The pressure is varied until the mean nearest-neighbour distance of Co3Rh (P-6m2), calculated with PBEsol in VASP, lies within 0.0030 Å of 2.4234 Å. Calculations are available only at 0, 5, 10 and 20 GPa.

Starting at 5 GPa, the value is 2.4377 Å.

So far the result is too high, and pressure usually brings the atoms closer together. The search therefore continues with 10 GPa, giving 2.4224 Å. The result is within the tolerance, and no further run is needed.